The aim of this search is to find the strain along [110] under uniaxial stress at which the minimum direct gap of B2TeS2 (I4_1md) reaches 1.78 eV, within 0.01 eV. Each setting is checked by a calculation with revPBE in SIESTA. These calculations start from structures relaxed in a preceding step with PBE. The available settings are -3.6, -2.4, -1.2 and 0 %, and runs at any other setting are not possible.

The first run, at −2.4 %, gives 1.70 eV.

The value lies below the target. Since one run alone does not reveal the direction, a second run is made at −3.6 %, which gives 1.63 eV.

A straight line through the last two runs reaches the target at about −1.0 %. The nearest available setting is −1.2 %, which gives 1.76 eV.

The direction of the last step was right but its size was too small, so 0 % is tried next and gives 1.81 eV.

The settings −1.2 % and 0 % are neighbours among those available, and the target of 1.78 eV lies between their results, yet neither result falls within the tolerance. The closest is −1.2 %, with 1.76 eV. A straight line between the two results reaches the target at about −0.7 %.